The runs below search 12 crystals of 5 elements for one with a Young's modulus of 276 GPa, within 9 GPa. Candidates are taken in turn, and each is calculated with PBEsol in VASP 6.6.1.

Earlier calculations supply the volume per atom of the candidates, and the table below gathers these values.

| candidate | structure | volume per atom (Å³) |
|---|---|---|
| AlCdAgHgTe4 | I-4 | 32.092 |
| YScTaNbO8 | P2 | 11.975 |
| Sr2Ti2P2OF2 | I4/mmm | 16.615 |
| Ba2Ca2BiSbS | I4mm | 34.661 |
| Rb2NaTi2AgO6 | C2 | 14.996 |
| BaCaAlRuO6 | F-43m | 11.466 |
| Al2In2SbAsP2 | Pm | 25.607 |
| YScAlGaN4 | Pm | 13.142 |
| LaTaSiGeO8 | I-4m2 | 12.235 |
| LaTiAlPbO6 | F-43m | 11.376 |
| MgGa3InCdO8 | R3m | 11.583 |
| Mg3ZnCd2Se3S3 | P31m | 24.343 |

Among crystals of 5 elements, earlier results indicate that a larger volume per atom mostly goes with a lower Young's modulus, so the search was steered by the volume per atom of each candidate.

The search starts with YScTaNbO8, whose Young's modulus comes out at 102 GPa.

To bring the value up, the search turns to BaCaAlRuO6, which has a smaller volume per atom of 11.466 Å³. Its result is 256 GPa.

The result is too low. A crystal with a smaller volume per atom is chosen next, namely LaTiAlPbO6, with 11.376 Å³, and the calculation gives 279 GPa.

This crystal is therefore the one the search was looking for, found after three runs.